Here the goal is a band gap of 1.361 eV for TaNbO5 (I4mm), to within 0.008 eV, by adjusting the pressure. I did the calculations with RPBE in VASP 6.6.1. Before these calculations, the geometries had already been relaxed with PBEsol. Runs are only possible at 0, 2, 4, 6 and 8 GPa, so I'll stick to those.

My first run was at 4 GPa, which gives 1.437 eV.
This is above the target, but one run isn't enough to know where to go, so the second run was at 6 GPa, giving 1.478 eV.
The straight line through the last two results hits the target around 0.3 GPa. The closest setting is 0 GPa, and that gives 1.363 eV.
This one is on target: 0 GPa gives 1.363 eV. In total I needed three runs.